The aim is to find, among 15 crystals that contain sulfur, one with a density of 8.751 g/cm³ (tolerance 0.200 g/cm³). Each candidate is calculated in turn with r2SCAN+D3(BJ) in VASP 6.6.1.

The known mean atomic mass of each candidate:

| candidate | structure | mean atomic mass (u) |
|---|---|---|
| TiPt2Se4S2 | Cm | 91 |
| HfPtSe2S2 | P3m1 | 99 |
| TaMoSeS3 | P3m1 | 75 |
| TaWS4 | P-3m1 | 82 |
| ZrSeS | R3m | 67 |
| VWMo2S8 | Pmm2 | 57 |
| NbMo2Se3S3 | P3m1 | 69 |
| PtW3Se3S5 | P3m1 | 95 |
| Al4TeSe2S | P3m1 | 53 |
| Si3GeS8 | I-42m | 34 |
| BiSbS3 | Immm | 85 |
| Bi2TeS2 | I4_1md | 122 |
| W2Se3S | C2/m | 106 |
| Pt2SeS3 | P-3m1 | 94 |
| Nb2W2Te3S5 | Pm | 91 |

Earlier results show that, for crystals that contain sulfur, the density is mostly higher when the mean atomic mass is higher. This guides which candidate comes next.

1. First up is BiSbS3: 5.775 g/cm³.
2. Too low. Next is W2Se3S, with the higher mean atomic mass of 106 u, giving 8.853 g/cm³.

That matches 8.751 g/cm³ within tolerance, and this crystal is the one looked for, found after two runs.